Which of 11 crystals of space group R-3 has a longitudinal speed of sound of 3.0 km/s, within 0.2 km/s? We calculate the longitudinal speed of sound with SevenNet-0 in SevenNet, one candidate at a time. The mean atomic mass of the candidates is already available and is listed here.

```
candidate  mean atomic mass (u)
SnPbB2O6                  44.35
ScAlO3                    23.99
La2AlBiO6                 60.98
SnPb6Se7                 136.76
AlInO3                    37.96
La2SnPbO6                 69.97
Na8HfO6                   30.56
MgTiO3                    24.03
Mg2TiSiO6                 22.06
LuGaO3                    58.54
Na2NbSbO6                 35.66
```

When choosing among crystals of space group R-3, it helps that a higher mean atomic mass has mostly gone with a lower longitudinal speed of sound in earlier results for such crystals. We let this guide the search.

We begin with ScAlO3, which gives 9.0 km/s. That is too high, so next we take a crystal with a higher mean atomic mass: SnPb6Se7, whose mean atomic mass is 136.76 u. It gives 2.9 km/s. This crystal matches the target of 3.0 km/s, so the search ends after two runs.